Target: a mean nearest-neighbour distance of 2.2100 Å for ZrHfNbN3 (P-3m1), with a tolerance of 0.0020 Å. The setting to vary is the biaxial strain in the (0001) plane, and the calculations use PBEsol in VASP 6.6.1. The settings available for the runs are -3, -1.5, 0, +1.5 and +3 %, and no others.

Run one is at 0 %. It gives 2.2205 Å.
So far the result is too high. We know that stretching a crystal usually moves its atoms apart, so the next run uses -1.5 %. It gives 2.2094 Å.
That is within the tolerance, and the search ends after two runs.